## Determination of the share of Cl replaced by I that sets the density of LiCl (rock salt)

Calculations with PBE in VASP 6.6.1 determine which share of Cl replaced by I brings the density of LiCl (rock salt) to 3.40 g/cm³, within 0.09 g/cm³. Runs are possible only at the following settings: 0, 25, 50, 75 and 100 %.

A first calculation at 100 % gives 4.07 g/cm³.

The first run used the outermost setting and gave a value that is too high. Only settings on one side remain, so the next run uses 50 %. It gives 3.22 g/cm³.

The results at 50 % and 100 % bracket the target. The next run, at 75 %, gives 3.66 g/cm³.

The target of 3.40 g/cm³ lies between the results for 50 % and 75 %, two neighbouring settings, but neither result is within the tolerance. The search ends without a match. The closest result is 3.22 g/cm³, from 50 %. A straight line between the two results reaches 3.40 g/cm³ at about 60 %.